Using PBEsol in GPAW, the pressure was adjusted from run to run to bring the mean nearest-neighbour distance of MoP (WC type) to 2.4307 Å, within 0.0007 Å. The available settings are limited to 0, 1.5, 3 and 4.5 GPa.

The search begins at 0 GPa, which yields 2.4400 Å. The value so far is too high. Since pressure usually brings the atoms closer together, the next run used 1.5 GPa, which gave 2.4351 Å. The last two runs, joined by a straight line, point to about 2.8 GPa. Taking the nearest available setting, 3 GPa, gives 2.4304 Å. That lies close enough to 2.4307 Å, and the search stops after three runs.

All of the runs described above are given in the following table, in the order in which they were made.

\begin{tabular}{lr}
\hline
pressure (GPa) & mean nearest-neighbour distance (Å) \\
\hline
0 & 2.4400 \\
1.5 & 2.4351 \\
3 & 2.4304 \\
\hline
\end{tabular}